### Which of the nitrogen interstitials has the wanted defect formation energy

Target: a defect formation energy of -0.83 eV, within 0.20 eV. Candidates: 14 nitrogen interstitials. Each is calculated in turn with PBE in VASP 6.6.1. Maximum shift of a host atom for each candidate, from earlier calculations:

<table>
<tr><th>candidate</th><th>crystal structure</th><th>defect</th><th>max. shift of a host atom (Å)</th></tr>
<tr><td>Ta5NbN6</td><td>Cm</td><td>N interstitial, cell of 25 atoms</td><td>0.092</td></tr>
<tr><td>Nb2InC</td><td>P6_3/mmc</td><td>N interstitial, cell of 33 atoms</td><td>0.203</td></tr>
<tr><td>Zn3Ni2Si</td><td>Fd-3m</td><td>N interstitial, cell of 25 atoms</td><td>0.275</td></tr>
<tr><td>NbV2N3</td><td>P-6m2</td><td>N interstitial, cell of 25 atoms</td><td>0.631</td></tr>
<tr><td>MnB2</td><td>P6/mmm</td><td>N interstitial, cell of 25 atoms</td><td>0.391</td></tr>
<tr><td>HfMoN2</td><td>P-6m2</td><td>N interstitial, cell of 37 atoms</td><td>0.150</td></tr>
<tr><td>Ir3WO8</td><td>Immm</td><td>N interstitial, cell of 25 atoms</td><td>1.282</td></tr>
<tr><td>Hf4CN3</td><td>Pm-3m</td><td>N interstitial, cell of 33 atoms</td><td>0.220</td></tr>
<tr><td>ZrO2</td><td>P4_2/mnm</td><td>N interstitial, cell of 25 atoms</td><td>0.723</td></tr>
<tr><td>Pt</td><td>fcc</td><td>N interstitial, cell of 28 atoms</td><td>0.185</td></tr>
<tr><td>ZrPtSi</td><td>Pnma</td><td>N interstitial, cell of 25 atoms</td><td>0.258</td></tr>
<tr><td>Nb3Sn</td><td>Pm-3n</td><td>N interstitial, cell of 33 atoms</td><td>0.114</td></tr>
<tr><td>InN</td><td>wurtzite</td><td>N interstitial, cell of 37 atoms</td><td>0.610</td></tr>
<tr><td>Y2Sc3InN6</td><td>Cm</td><td>N interstitial, cell of 25 atoms</td><td>0.598</td></tr>
</table>

The choice follows a trend seen in earlier results for nitrogen interstitials. There, a larger maximum shift of a host atom mostly means a higher defect formation energy.

The N interstitial in ZrO2 is calculated first. It gives 4.37 eV.

That is too high. So the next candidate has a smaller maximum shift of a host atom: the N interstitial in Nb3Sn, with 0.114 Å. It gives -0.93 eV.

This is the one that was looked for, with the target of -0.83 eV met.